**Finding the biaxial strain in the (0001) plane that gives Ga2AsP (P3m1) the wanted band gap**

Goal: find the biaxial strain in the (0001) plane at which the band gap of Ga2AsP (P3m1) is 0.53 eV, give or take 0.03 eV. The calculations are done with PBEsol in VASP. Only a fixed set of settings is available for runs, namely 0, +1.5, +3 and +4.5 %.

The first run, at 0 %, gives 0.94 eV.

The first run already used the setting at one end of the range, and the result came out too high. That leaves only the settings on one side, so the next run uses +3 %, which gives 0.51 eV.

This is close enough to the target of 0.53 eV, which ends the search after two runs.